### Finding the strain along [11-20] under uniaxial stress that gives GaAlP2 (P3m1) a set mean nearest-neighbour distance

At which strain along [11-20] under uniaxial stress does GaAlP2 (P3m1) reach a mean nearest-neighbour distance of 2.3592 Å, within 0.0010 Å? PBEsol calculations in the unnamed code answer this. The calculations can be run at -3, -2, -1 and 0 % and at no other setting.

The first run, at -2 %, gives 2.3456 Å. Because stretching a crystal usually moves its atoms apart, a value that is too low calls for -1 %. Result: 2.3525 Å. A linear estimate puts the target at about 0.0 %, so 0 % is next and gives 2.3596 Å. This is within the tolerance of the target, so the search ends.